The task was to find which of 12 films with (010) faces that contain selenium has a minimum direct gap of 0.64 eV, within 0.08 eV. The minimum direct gap was calculated for one candidate at a time with PBEsol in VASP 6.6.1.

Values of mean nearest-neighbour distance for all candidates, taken from previous calculations, were as follows.

| candidate | crystal structure | film | mean nearest-neighbour distance (Å) |
|---|---|---|---|
| HgPb3Te3Se(010) | Amm2 | 18.2 Å | 2.87 |
| Bi2Sb2Te5Se(010) | Cm | 6.4 Å | 2.86 |
| Cu2SiSeS2(010) | Imm2 | 5.5 Å | 2.17 |
| BaAg2SnSe4(010) | I222 | 11.1 Å | 2.62 |
| Zn5SeS4(010) | Cm | 3.8 Å | 2.25 |
| Bi2Sb2Te3Se3(010) | C2/m | 4.2 Å | 2.69 |
| Cd3TeSeS(010) | Cm | 4.3 Å | 2.53 |
| MgCd2Te2Se(010) | Cm | 9.0 Å | 2.64 |
| Sb4Te5Se(010) | Cm | 8.5 Å | 2.75 |
| Cd4TeSeS2(010) | Cm | 10.7 Å | 2.55 |
| Sc2Ge2Te3Se2(010) | Cm | 11.4 Å | 2.68 |
| Mg4TeSe3(010) | Cm | 10.8 Å | 2.56 |

The choice was guided by earlier results for films with (010) faces that contain selenium, among which a larger mean nearest-neighbour distance mostly went with a smaller minimum direct gap.

1. The search started with Cd4TeSeS2(010), which gave 1.37 eV.
2. To bring the value down, a larger mean nearest-neighbour distance was needed. Bi2Sb2Te3Se3(010), at 2.69 Å, was calculated and returned 1.31 eV.
3. Too high. The next candidate, HgPb3Te3Se(010), had a larger mean nearest-neighbour distance (2.87 Å) and gave 0.62 eV.

The result met the target of 0.64 eV within the tolerance, so this was the crystal being sought.